This search goes through 13 crystals of space group R3 looking for a minimum direct gap of 1.04 eV, within 0.10 eV. We run LDA in GPAW 26.7.0 on one candidate at a time. Before these calculations, we relaxed all structures with r2SCAN. Each candidate's mean atomic mass is known in advance, and the list is below.

| candidate | mean atomic mass (u) |
|---|---|
| LaYScAlO6 | 40 |
| ScInBi2O6 | 67 |
| YAl2GaO6 | 31 |
| Sc2GaInO6 | 37 |
| YAl3O6 | 27 |
| Al2Hg3S6 | 77 |
| Li2SnTeO6 | 36 |
| CsKSnH6O6 | 26 |
| ScAl2GaO6 | 26 |
| Sc2GaInS6 | 47 |
| Lu3GaO6 | 69 |
| LuYScAlO6 | 43 |
| Sc2GaInSe6 | 75 |

Previous calculations on crystals of space group R3 show a pattern: where the mean atomic mass is higher, the minimum direct gap is mostly smaller. This steers our choice.

First up is Sc2GaInO6, with a minimum direct gap of 3.21 eV.

Too high. Going to a higher mean atomic mass, we tried ScInBi2O6 (67 u) and got 3.16 eV.

That is too high, so we moved to a crystal with a higher mean atomic mass: Al2Hg3S6, at 77 u. It gives 1.01 eV.

That matches the target of 1.04 eV, so this crystal is our answer and the search is done.